The aim was a strain normal to the plane of 2.85 % for Mg2SeS (P-4m2), to within 0.30 %, by adjusting the biaxial strain in the (001) plane. The calculations used PBEsol in VASP. No settings other than -2, -1, +1 and +2 % can be used for the runs.

At +1 %, the calculation gives -1.50 %. At this point the result is too low. It is known that a crystal that is stretched in a plane usually gets thinner across it, so the search moves to -1 %. This gives 1.44 %.

A straight line through the last two runs reaches the target at about -2.0 %. The nearest available setting is -2 %, which gave 2.81 %. This agrees with 2.85 % within the tolerance, so no further runs are needed.